For Ta2CN (P-6m2), we look for the strain along [0001] under uniaxial stress at which the Fermi velocity comes to 4.147 ×10⁵ m/s, within 0.010 ×10⁵ m/s. Each run is a calculation with SCAN in VASP. Calculations are available only at the following settings: -1.2, 0, +1.2 and +2.4 %.

The first run, at 0 %, gives 4.234 ×10⁵ m/s. Too high, then. One result alone does not show the direction, so the next run is at −1.2 %. The result is 4.311 ×10⁵ m/s. Taking the last two runs and joining them with a straight line, we expect the target at roughly +1.4 %. The closest available setting, +1.2 %, gives 4.142 ×10⁵ m/s. The result lies within the tolerance, so no further runs are needed.